### The minimum direct gap of MgO (wurtzite) as the strain along [11-20] under uniaxial stress is varied

The task is to find the strain along [11-20] under uniaxial stress at which MgO (wurtzite) has a minimum direct gap of 3.270 eV, to within 0.006 eV, using calculations with LDA in CP2K 2026.2. Keep in mind that runs are available only at -0.8, 0, +0.8 and +1.6 %, so the answer has to be one of these values.

Our first run is at +0.8 %, and it comes out at 3.193 eV.
This is too low, and from a single run we cannot tell which way to go, so we make a second run at +1.6 %. It gives 3.148 eV.
A linear estimate from the last two runs puts the target at roughly -0.57 %. The nearest setting available is -0.8 %, which gives 3.267 eV.
This lies within the tolerance of the target, so the search ends here.